Goal: find the pressure that brings the volume per atom of MgCu2SnS4 (P-3m1) to 21.311 Å³, give or take 0.100 Å³. Method: AM05, code: VASP. Calculations can be done at 0, 2, 4 and 6 GPa, and at no other setting.

Starting point: 4 GPa, which gives 20.494 Å³. Our last value was too low, and since pressure lowers the volume per atom, we know where to look next. The run at 2 GPa gives 21.312 Å³. That meets the target of 21.311 Å³ within the tolerance, so no further runs are needed.